# Locating the biaxial strain in the (0001) plane at which Cd3TeSeS (P3m1) attains a prescribed density

Calculations with PBEsol in CP2K 2026.2 are used to determine the biaxial strain in the (0001) plane at which Cd3TeSeS (P3m1) attains a density of 5.482 g/cm³, to within 0.010 g/cm³. It should be kept in mind that the available settings are restricted to -1.5, 0, +1.5 and +3 %, and no calculation can be performed between or beyond them.

The search opens with a run at +1.5 %, which gives 5.290 g/cm³. It is known that stretching a crystal usually lowers its density. With the current value too low, this fixes the side on which the search must continue, and the run with 0 % returned 5.380 g/cm³.

Taking the last two results as lying on a straight line gives an estimate of about -1.7 % for the target. The closest setting available is -1.5 %, where the calculation gives 5.475 g/cm³. With this value inside the tolerance, the search comes to an end.